Which share of Al replaced by In gives Al2GaAsP2 (Cm) a lattice parameter a of 17.4990 Å within 0.0500 Å? Runs with r2SCAN in the unnamed code answer this. Runs are possible only at 0, 25, 50, 75 and 100 %.

The first run, at 100 %, gives 18.0199 Å. With the value from the extreme setting too high, the search moves inward to 50 %, which gives 17.5105 Å. With 17.5105 Å at 50 %, the target of 17.4990 Å is met after two runs.